### Locating a wanted minimum direct gap among crystals that contain zinc

I ask which of 14 crystals that contain zinc has a minimum direct gap of 2.47 eV, within 0.20 eV, and calculate the minimum direct gap for one candidate at a time with HSE06@PBE in GPAW. The structures used here had been relaxed beforehand with r2SCAN, not with the method of the calculations themselves.

Known beforehand is the mean atomic mass of each candidate. It is listed here.

| candidate | structure | mean atomic mass (u) |
|---|---|---|
| MgZnTe2 | P3m1 | 86.22 |
| MgZn2CdO4 | P3m1 | 41.43 |
| ZnSiAsP | Cc | 49.84 |
| Zn3Be2HgS6 | P3m1 | 50.59 |
| ZnCO3 | R-3c | 25.08 |
| ZnH8Br2N4 | C2/m | 19.29 |
| ZnS | P3m1 | 48.72 |
| Zn2As2O7 | C2/m | 35.69 |
| ZnCdTe2 | I-42d | 108.25 |
| ZnCd2HgTe4 | Pm | 125.15 |
| Mg3Zn2Cd3S8 | Pm | 49.84 |
| ZnSn2O3 | C2/m | 58.47 |
| NaZnBO3 | C2/c | 24.53 |
| ZnSe | wurtzite | 72.18 |

Among crystals that contain zinc, a higher mean atomic mass has mostly gone with a smaller minimum direct gap in earlier results. I let this guide which candidate to try.

For ZnH8Br2N4, the first candidate, the result is 5.83 eV. Since the result lies above the target, I choose a candidate with a higher mean atomic mass. It is ZnSe (72.18 u), and the result is 2.34 eV. So this is the crystal the search was meant to find.